**Finding the share of Cl replaced by Br that sets the lattice parameter a of KCl (rock salt)**

At which share of Cl replaced by Br does the lattice parameter a of KCl (rock salt) reach 6.605 Å, within 0.020 Å? We answer this with PET-MAD-S 1.6 calculations in UPET. The search is limited to 0, 25, 50, 75 and 100 %. Runs at other settings are not possible.

The first run, at 0 %, gives 6.288 Å. After a first run at the end of the range that came out too low, only one direction is left. 25 % gives 6.376 Å. A linear estimate from the last two runs points to about 90 %. We run the nearest setting, 100 %, and get 6.612 Å. The result meets the tolerance. We stop here.

Here are all the runs, in the order they were carried out.

| share replaced (%) | a (Å) |
|---|---|
| 0 | 6.288 |
| 25 | 6.376 |
| 100 | 6.612 |